The following question is considered: at which share of Te replaced by S is a lattice parameter a of 6.2703 Å obtained for PdTe2 (Pa-3), within 0.0400 Å? It is answered by calculations with PBE in CP2K. The settings open to calculation are restricted to 0, 12.5, 62.5, 87.5 and 100 %.

The search is begun at 0 %, where 6.7547 Å is obtained. A value that is too high was obtained in the first run, which used the end point of the range of settings. The remaining settings all lie on one side of it, and 12.5 % is taken next. It gives 6.6808 Å. A linear estimate from the last two runs places the target at about 82 %. The run is therefore made at 87.5 %, the nearest available setting, and yields 6.1006 Å. From a straight line through the two most recent results, the target is expected at about 66 %. At 62.5 %, the closest setting available, 6.2746 Å is obtained. This is within the tolerance, and the search ends.